A formation energy of −0.965 eV/atom, with a tolerance of 0.100 eV/atom, is to be found among 13 crystals that contain lanthanum. Each candidate is calculated separately with MACE-MPA-0 in MACE 0.3.16.

Values of mean nearest-neighbour distance known from earlier calculations are listed below for each candidate:

| candidate | mean nearest-neighbour distance (Å) |
|---|---|
| LaIr3B2 (P6/mmm) | 2.3782 |
| La2BeSnO6 (R-3) | 2.0310 |
| LaZnNiSi (Cmmm) | 2.5603 |
| LaAs2 (Cmce) | 2.7825 |
| KLaZrHfO6 (I-4) | 2.2008 |
| LaPbBi2 (P4/mmm) | 3.4979 |
| La2TlCdAg4 (P4/mmm) | 3.1520 |
| NaLaZr2O6 (P4/mmm) | 2.2393 |
| La2SiGeO7 (Cm) | 1.8246 |
| Ba2LaSbO6 (C2/m) | 2.2143 |
| LaAlO3 (I4/mcm) | 2.0442 |
| CaLa2CdAg4 (P4/mmm) | 3.2144 |
| La2LuScO6 (P3m1) | 2.2360 |

Since earlier results for crystals that contain lanthanum show that a higher formation energy is mostly found together with a larger mean nearest-neighbour distance, the candidates were chosen accordingly. A first calculation for NaLaZr2O6 yields −3.255 eV/atom. Too low a value is obtained, so the search moves to a larger mean nearest-neighbour distance. CaLa2CdAg4, at 3.2144 Å, gives −0.295 eV/atom. From a straight line through the two most recent results, a mean nearest-neighbour distance of about 2.9937 Å is expected to meet the target. La2TlCdAg4, with 3.1520 Å, is nearest among those left and yields −0.291 eV/atom. Contrary to the rule of thumb, La2TlCdAg4 moved the result away from the target. Mean nearest-neighbour distance alone does not decide the outcome, and the search goes on. As the result is above the target, LaAs2 was chosen next for its smaller mean nearest-neighbour distance (2.7825 Å). This gives −1.010 eV/atom. This is therefore the crystal that was being looked for, with the target of −0.965 eV/atom met within tolerance.